Goal: find among 12 point defects in crystals that contain aluminium a crystal whose substitution energy is 8.64 eV, within 0.20 eV. Each candidate was calculated separately with PBEsol in Quantum ESPRESSO 7.5. The table below lists the change in volume per atom of each candidate, taken from earlier calculations.

```
candidate,crystal structure,defect,change in volume (%)
TiAlRu2,Heusler,"Ag-doped, cell of 32 atoms",0.8
AlGaO3,Cm,"Ge-doped, cell of 30 atoms",2.8
Al4As3P,Pmm2,"S-doped, −2.4% biaxial strain in the (001) plane, cell of 32 atoms",-0.1
AlNi,CsCl type,"Zn-doped, cell of 32 atoms",-0.2
AlGa4N5,I-4,"C-doped, cell of 30 atoms",0.8
ScAlO3,R32,"Ge-doped, cell of 40 atoms",1.6
SrAlSi,P-6m2,"In-doped, cell of 24 atoms",1.2
YAlO3,Imma,"Sr-doped, cell of 40 atoms",0.8
Al4CuRh,I422,"Li-doped, cell of 24 atoms",0.3
Al2AsP,R3m,"S-doped, +1.5% biaxial strain in the (0001) plane, cell of 28 atoms",-1.0
AlN,rock salt,"Se-doped, cell of 32 atoms",8.4
LaAl2Ru2B,P4/mmm,"Pt-doped, cell of 24 atoms",0.3
```

Earlier results for point defects in crystals that contain aluminium showed that those with a larger change in volume per atom mostly have a higher substitution energy. This guided the choice of candidates. First calculated was C-doped AlGa4N5, with a substitution energy of 3.85 eV. Too low. The next candidate, Ge-doped AlGaO3, had a larger change in volume per atom of 2.8 % and came out at 5.38 eV. Since the result was too low, we chose Se-doped AlN, with a larger change in volume per atom (8.4 %). Its result was 8.66 eV. It was within the tolerance, so this crystal was the one sought and the search stopped.